At which shear strain between [010] and [001] does the minimum direct gap of RbLaZrHfO6 (Cm) come to 3.41 eV, within 0.01 eV? Calculations with PBE, run in VASP, are used to answer this. Only the settings 0, +1.5, +3 and +4.5 % can be used for runs.

First, 0 % is tried, giving 3.54 eV. An extreme setting was used first and produced a result above the target. Only one side of the range is left to search. +1.5 % gave 3.52 eV. Not far enough yet. Continuing in the same direction, the run at +3 % gives 3.49 eV. The direction was right, the step too short. The next run, at +4.5 %, gives 3.41 eV. This result lies within the tolerance, so no further runs are needed. Total: four runs.